## Screening films that contain oxygen for a target electron affinity

The question here is which of 14 films that contain oxygen has an electron affinity of 3.639 eV, within 0.100 eV. The electron affinity is calculated one candidate at a time with PBEsol in SIESTA. The geometries were taken from an earlier relaxation with LDA. The table below gives the band gap of the candidates, as obtained in earlier calculations.

```
candidate	crystal structure	film	band gap (eV)
LaTaO4(001)	P2_1/c	3.8 Å	4.275
Al2O3(001)	C2/m	21.7 Å	3.002
NaNbO3(11-20)	R3c	10.8 Å	2.521
TiO2(110)	P4_2/mnm	12.9 Å	2.043
ScInO3(10-11)	R-3	13.2 Å	2.434
ZrSiO4(110)	I4_1/amd	7.0 Å	4.239
MgSiO3(001)	Pnma	9.5 Å	3.558
HfSiO4(110)	I4_1/amd	4.6 Å	4.107
TaNbO5(100)	Pmn2_1	7.6 Å	2.268
YTaO4(010)	P2/c	16.1 Å	4.165
LiNbO3(11-20)	R3c	5.1 Å	3.512
Au4S3O3(100)	C2	17.1 Å	0.213
KScO2(11-20)	R-3m	7.9 Å	3.108
LaYSc2O6(010)	Cm	3.4 Å	3.083
```

Since earlier results for films that contain oxygen show that a larger band gap mostly goes with a smaller electron affinity, the band gap serves as a guide in this search. The first candidate is LaYSc2O6(010), and its electron affinity comes out as 1.856 eV. That is below the target, so we choose TiO2(110), whose band gap of 2.043 eV is smaller. It gives 5.204 eV. From a linear estimate through the last two results, the target lies near a band gap of 2.529 eV. The closest remaining candidate is NaNbO3(11-20), at 2.521 eV, which gives 3.832 eV. To bring the value down, we go to a larger band gap. The candidate Al2O3(001), at 3.002 eV, gives 3.674 eV. Since this is within the tolerance of the target, no further crystals need to be examined.